The task is to find, among 11 crystals of space group Pm, a crystal with a minimum direct gap of 3.9 eV, give or take 0.1 eV. We compute the candidates one by one with LDA in VASP.

Earlier calculations provide the following values of volume per atom for the candidates.

```
candidate,volume per atom (Å³)
BaCaTi2O6,11.805
AlInAsP,23.591
BaCaZr2O6,14.113
MgCd2HgTe4,33.077
BaCaHf2O6,13.706
Na2TeH2O,17.359
Si2GeN4,10.898
HfSi2N4,11.989
Zn5Hg3S8,20.779
MgCdSn2O4,15.837
AlBN2,9.178
```

In crystals of space group Pm, a smaller minimum direct gap mostly goes with a larger volume per atom, according to earlier results. This guides the search.

We start with BaCaZr2O6, which gives 3.4 eV.

Too low. Next is Si2GeN4, whose volume per atom is smaller, at 10.898 Å³. The result is 3.9 eV.

That matches 3.9 eV. The search ends after two runs.